**Search among crystals that contain zinc for a chosen minimum direct gap**

The target is a minimum direct gap of 3.891 eV, with a tolerance of 0.080 eV. The candidates are 13 crystals that contain zinc. The minimum direct gap comes from PBEsol0 calculations in VASP, one crystal at a time. PBEsol was used for the preceding structure relaxation.

Each candidate is listed below with its mean atomic mass, which is already known.

| candidate | structure | mean atomic mass (u) |
|---|---|---|
| Mg2ZnTe3 | I-4m2 | 82.8 |
| TiZnI6 | R-3 | 109.3 |
| ZnCdO2 | P-4m2 | 52.4 |
| ZnBe3Te4 | R3m | 75.4 |
| Zn2TeSe | P3m1 | 84.3 |
| ZnCdSeS | R3m | 72.2 |
| Sc2ZnSnO6 | P-6m2 | 37.0 |
| Zn2Cd2SeS3 | P3m1 | 66.3 |
| Zn5TeSe2S2 | I-4m2 | 67.7 |
| Zn2GeSnO6 | R3 | 41.8 |
| ZnCd2Te3 | I-4m2 | 112.2 |
| Zn5Te4S | R3m | 86.9 |
| ScZnInO4 | R3m | 41.3 |

For crystals that contain zinc, the minimum direct gap mostly falls as the mean atomic mass rises. Earlier results show this. The choice of the next candidate follows it.

ScZnInO4 is calculated first. It gives 4.109 eV.

This is too high. A crystal with a higher mean atomic mass is next: ZnCdO2, with 52.4 u. It gives 2.041 eV.

By a straight line through the last two results, the target lies at a mean atomic mass of about 42.5 u. Among those not yet calculated, Zn2GeSnO6 is closest, with 41.8 u. Its result is 3.932 eV.

This crystal is the match. The search took three runs.